Looking through crystals of space group I4/mmm for a set density

The task is to find, among 9 crystals of space group I4/mmm, one with a density of 11.15 g/cm³, give or take 0.20 g/cm³. Each candidate is calculated in turn with HSE06 in the unnamed code.

The mean atomic mass of each candidate is known in advance, as the table shows:

```
candidate  mean atomic mass (u)
Ni8W                         73
TaNbGe                      115
TaAl3                        65
NiCu2                        62
Cu2Ag                        78
Cu3Si                        55
V7Ni                         52
Zr3Ag                        95
Ta8Cr                       167
```

Among crystals of space group I4/mmm, a higher mean atomic mass usually goes with a higher density. The search uses this as a guide.

We start with Cu2Ag. The calculation gives 9.30 g/cm³. This is below the target. A candidate with a higher mean atomic mass should help, and Zr3Ag has one, at 95 u. Its result is 7.41 g/cm³. The result for Zr3Ag moved away from the target, against the rule of thumb. So the mean atomic mass is not all that counts. The search goes on. With the value too low, the next candidate is Ta8Cr, with a higher mean atomic mass (167 u). It yields 15.90 g/cm³. By a linear estimate, the target sits at a mean atomic mass of about 127 u. The best match left is TaNbGe, whose mean atomic mass is 115 u. The calculation gives 11.16 g/cm³. This crystal is the one the search was looking for.